WMo3Se2S6 (Pm): uniaxial stress as controlled by strain along [010] under uniaxial stress

The question addressed here is what strain along [010] under uniaxial stress gives WMo3Se2S6 (Pm) a uniaxial stress of -1.1 GPa, to within 0.2 GPa. Each step is a calculation with PBE+D3(BJ), carried out in GPAW. The available settings are limited to -1, -0.5, +0.5 and +1 %.

A first calculation at +1 % returns 2.0 GPa. The value so far is too high. Since more stretching needs more tensile stress, the next run used +0.5 %, which gave 1.0 GPa.

A straight line through the last two runs reaches the target at about -0.55 %. The nearest available setting is -0.5 %, which gives -1.1 GPa. The result falls within the tolerance, which completes the search.

The table below lists every run described above, in the order in which they were carried out.

| strain (%) | uniaxial stress (GPa) |
|---|---|
| 1 | 2.0 |
| 0.5 | 1.0 |
| -0.5 | -1.1 |